A target effective electron mass among crystals of 5 elements

Which of 9 crystals of 5 elements has an effective electron mass of 0.35 mₑ, within 0.02 mₑ? We calculate the effective electron mass for one candidate at a time with r2SCAN in GPAW 26.7.0. Before these calculations, each structure was relaxed with PBE. We already know the band gaps from earlier calculations. They are:

```
candidate     structure  band gap (eV)
BaSrZrTiO6        F-43m           2.80
Al4Ga2SbAs4P       C222           1.43
Al2GaB3P3N3        P31m           1.33
LiGaInCuO4         P3m1           0.39
AlGa2B3P3N3        P31m           1.03
Sr2Bi2BrClO4       Amm2           3.72
SrLaZnSbO6        F-43m           2.72
BaSrSnPbO6         P3m1           2.09
KNaNbSbO6         F-43m           2.84
```

In crystals of 5 elements, a larger band gap tends to come with a larger effective electron mass. Earlier results show this, and it steers the next pick.

We start with Al4Ga2SbAs4P, which gives 0.15 mₑ. The result falls short of the target, so a larger band gap is needed. SrLaZnSbO6 has 2.72 eV and gives 0.29 mₑ. That is too low. So we take a crystal with a larger band gap: KNaNbSbO6, at 2.84 eV. It gives 0.34 mₑ. That matches the target of 0.35 mₑ. The search ends here.